**Exercise: finding a wanted formation energy among crystals that contain aluminium**

Exercise: search 11 crystals that contain aluminium for a formation energy of −0.24 eV/atom. The tolerance is 0.02 eV/atom. We calculate one candidate at a time with PET-MAD-S 1.6 in UPET 0.3.1.

Earlier calculations give the volume per atom of each candidate. The table below lists these values.

| candidate | structure | volume per atom (Å³) |
|---|---|---|
| AlGa3B2P6 | Cm | 17.12 |
| Al2SbP | Cm | 24.63 |
| Al3In3Sb5As | P3m1 | 31.00 |
| Al4Tl4SbAs3P4 | P3m1 | 25.90 |
| K3NaAl2In2 | P-4m2 | 27.89 |
| Ti3Al2W | P4/mmm | 16.08 |
| Al4Ga2Sb5As | Cm | 28.21 |
| Al3B3PN5 | P3m1 | 9.36 |
| Al2GaBiAs2 | I-4m2 | 25.75 |
| Al2GaAsN4 | I-42m | 11.59 |
| AlIn3AsN3 | P3m1 | 17.03 |

We can use a trend found in earlier results for crystals that contain aluminium. In these crystals, the formation energy is mostly higher where the volume per atom is larger. That guides our choice. Step 1: calculate Ti3Al2W. The result is −0.30 eV/atom. Too low. Next comes AlIn3AsN3, with a larger volume per atom of 17.03 Å³. It yields −0.25 eV/atom. This lies within the tolerance. The search therefore stops at this crystal.